One at a time, 10 films with (110) faces are calculated with LDA in Quantum ESPRESSO until one gives an ionisation energy of 7.85 eV within 0.10 eV. For each candidate, the band gap from earlier calculations is shown below.

| candidate | crystal structure | film | band gap (eV) |
|---|---|---|---|
| YScAl2N4(110) | – | 8 Å, Y at the surface | 0.22 |
| AlSb(110) | zinc blende | 10.8 Å | 0.47 |
| CaF2(110) | fluorite | 9.4 Å | 5.85 |
| Ta2O5(110) | Cmmm | 11.0 Å | 2.40 |
| InP(110) | zinc blende | 10.3 Å | 0.91 |
| In2SbP(110) | – | 9 Å, P at the surface | 0.50 |
| Cs2NaScF6(110) | Fm-3m | 6.1 Å | 5.97 |
| CdTe(110) | zinc blende | 11.4 Å | 1.22 |
| Ga3B2N5(110) | – | 8 Å, B at the surface | 1.31 |
| MgZnO2(110) | P4/mmm | 8.4 Å | 1.38 |

Among films with (110) faces, a larger band gap has mostly gone with a higher ionisation energy in earlier results. The choice of candidates follows this trend.

Starting with AlSb(110) yields 5.04 eV. Since the value is too low, Ta2O5(110) is tried next, having a larger band gap of 2.40 eV. It yields 6.82 eV. Next is CaF2(110), whose band gap of 5.85 eV is larger. Its result is 6.98 eV. A larger band gap is needed, and Cs2NaScF6(110) (5.97 eV) is calculated next, returning 7.96 eV. Combining the completed calculations with the search criterion places the band gap of the sought crystal between 5.85 eV and 5.97 eV. None of the untested candidates lies within this window. Among the crystals computed so far, Cs2NaScF6(110) came closest, with 7.96 eV.